Selecting among crystals that contain selenium by volume per atom

Using PET-OMAD-S in UPET 0.3.1, the volume per atom was computed candidate by candidate to find, among 12 crystals that contain selenium, one at 12.7 Å³ within 0.4 Å³. The following table contains the mean atomic mass of all candidates, which was known in advance.

| candidate | structure | mean atomic mass (u) |
|---|---|---|
| Zn2CdHg5Se4S4 | Amm2 | 106 |
| Cd6Se5S | P31m | 92 |
| LiIn2AgSe4 | I-4 | 83 |
| Mg2Zn3CdSe5S | P3m1 | 65 |
| MgCd2SeS2 | Imm2 | 65 |
| Fe2SeS | P-6m2 | 56 |
| Na4Ag4TeSe2S | I4mm | 70 |
| Hg2SnSe4 | I-4 | 119 |
| ZnCu2SiSe4 | I-42m | 67 |
| WMoSe6 | Cmmm | 94 |
| Cd4Sb2Se | P-6m2 | 110 |
| Mg2Cd2SeS3 | Cm | 56 |

Previous results on crystals that contain selenium showed the mean atomic mass and the volume per atom mostly rising together, those with a higher mean atomic mass having a larger volume per atom. This guided the search. First, 24.0 Å³ was obtained for Mg2Zn3CdSe5S. As the result was too high, Fe2SeS followed, with a lower mean atomic mass of 56 u. It gave 12.7 Å³. The search among crystals ended here, as this candidate matched the target within the tolerance.